## Searching among point defects in crystals that contain selenium for a chosen change in volume per atom

Which of 11 point defects in crystals that contain selenium has a change in volume per atom of 0.9 %, within 0.2 %? To answer this, the change in volume per atom of one candidate after another is calculated with rev-vdW-DF2 in VASP. For each candidate, the distance to the site's neighbours has been computed before. The following table lists these values.

| candidate | crystal structure | defect | mean distance to neighbours (Å) |
|---|---|---|---|
| Pb2SeS | P4mm | Sb-doped, cell of 32 atoms | 2.942 |
| PdPtSe4 | P2_1/c | P-doped, cell of 24 atoms | 2.374 |
| BiSbTe2Se | C2/m | 12.5% Br | 3.078 |
| WMoTe2SeS | P3m1 | Cl-doped, cell of 24 atoms | 2.508 |
| Cd2TeSe | P4/nmm | 12.5% Ga | 2.968 |
| ZrVSe2S2 | P-3m1 | N-doped, cell of 24 atoms | 2.059 |
| TaMoTe2Se2 | P-6m2 | Bi-doped, cell of 24 atoms | 2.915 |
| ZrHfSe4 | P-3m1 | 12.5% Sb | 3.035 |
| WMoSe4 | P-6m2 | In-doped, cell of 24 atoms | 2.683 |
| Mo2Te2SeS | P3m1 | Ta-doped, cell of 24 atoms | 2.615 |
| TiMoTe2Se2 | P3m1 | 12.5% I | 2.757 |

The search is guided by a trend seen in earlier results for point defects in crystals that contain selenium, where a larger distance to the site's neighbours mostly comes with a larger change in volume per atom.

The first candidate is Cl-doped WMoTe2SeS, and its change in volume per atom comes out as -1.3 %. Since the last result is too low, TiMoTe2Se2 with 12.5% I is chosen next for its larger distance to the site's neighbours of 2.757 Å. The calculation gives -0.4 %. The value is below the target. The next candidate therefore has a larger distance to the site's neighbours: Sb-doped Pb2SeS, at 2.942 Å, gives -0.3 %. The result lies below the target, so the next choice is ZrHfSe4 with 12.5% Sb, with a larger distance to the site's neighbours of 3.035 Å. This gives 0.6 %. A straight line through the last two results puts the target at a distance to the site's neighbours of about 3.066 Å. Of the crystals left, BiSbTe2Se with 12.5% Br comes nearest (3.078 Å), and it gives 0.9 %. That value is close enough to the target of 0.9 %, so this crystal is the one sought.